Finding the biaxial strain in the (001) plane at which Pt (fcc) reaches a target basal-plane Drude plasma energy

The aim of this numerical experiment is to find the biaxial strain in the (001) plane at which the basal-plane Drude plasma energy of Pt (fcc) reaches 8.82 eV, within 0.02 eV, using LDA calculations in Elk. Before these calculations, the crystal structures had been relaxed with PBEsol. Within the present set of calculations, the setting can take only the values -3, -1.5, +1.5 and +3 %, and values in between are not accessible.

Starting at -1.5 %, we obtain 9.07 eV. Because the value is too high and the direction of the change is not yet known, a second calculation is carried out at -3 %, giving 9.20 eV.

A straight line through the last two runs reaches the target at about +1.4 %. The nearest available setting is +1.5 %, and there the calculation gives 8.82 eV. That is close enough to the target, so the search stops at this point, having taken three runs.